## Finding the thickness of a hydrogen-capped film with (110) faces that gives SiGe (zinc blende) a target minimum direct gap

This search looks for the thickness of a hydrogen-capped film with (110) faces that brings the minimum direct gap of SiGe (zinc blende) to 1.27 eV, to within 0.06 eV, using r2SCAN+rVV10 calculations in VASP. Before these calculations, all structures had been relaxed with PBEsol. Only the settings 3.9, 5.9, 7.8 and 9.8 Å are supported for runs.

At 3.9 Å, the first run yields 2.42 eV. With the first run at an end of the range and its value too high, only one direction is left to explore. The workflow continues with 5.9 Å: 1.75 eV. The result moved toward the target but fell short, so the next run is at 9.8 Å, further on. It gives 1.27 eV. This is within the tolerance of the target, and the search ends after three runs.